The search here runs through 14 antimony-doped crystals, looking for a substitution energy of 1.14 eV within 0.20 eV. Each candidate is calculated in turn with PBE+D3(BJ), using GPAW 26.7.0. Earlier calculations already give the change in volume per atom of each candidate, as the table shows.

| candidate | crystal structure | defect | change in volume (%) |
|---|---|---|---|
| ZrHfSe2S2 | Pm | Sb-doped, cell of 24 atoms | -0.482 |
| TiMoSe2S2 | P-6m2 | Sb-doped, cell of 24 atoms | 3.065 |
| WMoSe4 | C2/m | Sb-doped, cell of 24 atoms | 4.193 |
| ZrSnSe2S2 | P3m1 | Sb-doped, cell of 24 atoms | 0.367 |
| Pd3P2S8 | P-3m1 | Sb-doped, cell of 26 atoms | 2.638 |
| Bi4Se3 | R-3m | Sb-doped, cell of 28 atoms | -0.582 |
| TaWSe4 | P-6m2 | Sb-doped, +0.5% biaxial strain in the (0001) plane, cell of 24 atoms | -1.409 |
| GeSnS4 | P3m1 | Sb-doped, cell of 24 atoms | -0.120 |
| Ga3InTeSe3 | P3m1 | Sb-doped, cell of 32 atoms | 0.669 |
| Se | P3_121 | Sb-doped, cell of 27 atoms | -0.470 |
| WMo3S8 | P-6m2 | Sb-doped, cell of 48 atoms | 1.597 |
| Hf3Se2S4 | P-3m1 | Sb-doped, cell of 36 atoms | 0.404 |
| Zr2SeS3 | P3m1 | Sb-doped, cell of 24 atoms | 0.596 |
| TiSnSe4 | P2/m | Sb-doped, cell of 24 atoms | 0.129 |

Earlier results for antimony-doped crystals show that those with a larger change in volume per atom mostly have a higher substitution energy as well, which helps guide the choice. Starting with Sb-doped TiMoSe2S2, the calculation gives 4.23 eV. Too high, then. Next is Sb-doped ZrSnSe2S2, whose change in volume per atom of 0.367 % is smaller, and it yields 1.01 eV. This crystal fits, and the search ends here.